At which pressure does Ti2MoN3 (P-3m1) reach a mean nearest-neighbour distance of 2.097 Å, within 0.002 Å? We determine this by SCAN calculations with VASP 6.6.1. The runs can only be carried out at the following settings: 0, 5, 10 and 20 GPa.

We start at 0 GPa and obtain 2.117 Å.

Known from physics: pressure usually brings the atoms closer together. With the current value too high, the search moves to 5 GPa and obtains 2.107 Å.

The last two runs, joined by a straight line, point to roughly 10.0 GPa. At 10 GPa, the nearest setting available, the result is 2.096 Å.

This lies within the tolerance around the target of 2.097 Å, so the search ends after three runs.

The following table summarises the runs in the sequence in which they were performed.

```
pressure (GPa)  mean nearest-neighbour distance (Å)
0                                             2.117
5                                             2.107
10                                            2.096
```